**Finding the share of Si replaced by Ge at which SiC (single layer) reaches a set in-plane Young's modulus**

For SiC (single layer) I look for the share of Si replaced by Ge that brings the in-plane Young's modulus to 124.65 N/m, give or take 0.40 N/m, using GFN1-xTB in tblite. Runs are possible at 0, 25, 50, 75 and 100 % only, so I have to work with those points.

The first setting I try is 50 %. Result: 119.40 N/m. Too low. With a single run I cannot tell the direction, so I make a second run at 0 %, which gives 124.48 N/m. This is close enough to 124.65 N/m, and the search ends.